The question is at which share of I replaced by Cl the lattice parameter c of ZnTl2I4 (P2_1) reaches 9.5637 Å, within 0.0060 Å. Calculations with PBE in VASP 6.6.1 provide the answer. Only the settings 0, 50, 75 and 100 % can be examined, as the runs are restricted to these values.

The first calculation, at 100 %, gives 9.0249 Å. With the first run placed at one end of the range of settings and its result too low, the remaining candidates all lay on one side, and the following run, at 75 %, gave 9.2562 Å. From the last two runs, a linear estimate puts the target at roughly 42 %. The closest setting that can be used is 50 %, where the value is 9.5509 Å. Continuing in the same direction, the calculation at 0 % gives 9.5653 Å. This lies within the tolerance, and the search ended there.